The goal is to find the pressure at which the density of TiNbV2O8 (P2/m) comes to 4.896 g/cm³, give or take 0.007 g/cm³. The tool for this is r2SCAN, run in VASP. The calculations could be run only at 0, 2.5, 5 and 7.5 GPa.

At 0 GPa, the first calculation yields 4.839 g/cm³. So far the value is too low. Physics tells us that pressure raises the density. That points the search toward 5 GPa. The run there gives 4.940 g/cm³. A linear estimate from the last two runs puts the target near 2.8 GPa. We run at 2.5 GPa, the nearest setting. The result is 4.898 g/cm³. That counts as a match for 4.896 g/cm³. The search stops after three runs.